### Finding the biaxial strain in the (0001) plane that gives MoP (WC type) a target mean nearest-neighbour distance

Target: a mean nearest-neighbour distance of 2.4916 Å for MoP (WC type), within 0.0020 Å. The biaxial strain in the (0001) plane is varied in PBE runs with VASP 6.6.1. Calculations can be done at 0, +1.2, +2.4 and +3.6 % and at no other settings.

The search starts at 0 %, which gives 2.4604 Å. The current result is too low. This points to +1.2 %, because stretching a crystal usually moves its atoms apart, and the run at +1.2 % gives 2.4702 Å.

The linear estimate from the last two runs is about +3.8 %, so the next run is at +3.6 %, the nearest setting: 2.4908 Å. The result is within tolerance, which ends the search after three runs.